A search was made for the pressure at which the Fermi velocity of HgPbTe2 (R-3m) equals 7.1 ×10⁵ m/s to within 0.1 ×10⁵ m/s, using PBE as implemented in VASP. Calculations are available only at 0, 1, 2 and 4 GPa, so the search is confined to these settings.

At 0 GPa, the initial run yields 6.1 ×10⁵ m/s.
With the first run placed at one end of the range of settings and its result too low, the remaining candidates all lay on one side, and the following run, at 2 GPa, gave 6.6 ×10⁵ m/s.
According to a linear estimate from the last two runs, the target lies near 4.0 GPa. At 4 GPa, the nearest setting available, the calculation yields 7.1 ×10⁵ m/s.
This lies within the tolerance, and the search ended there.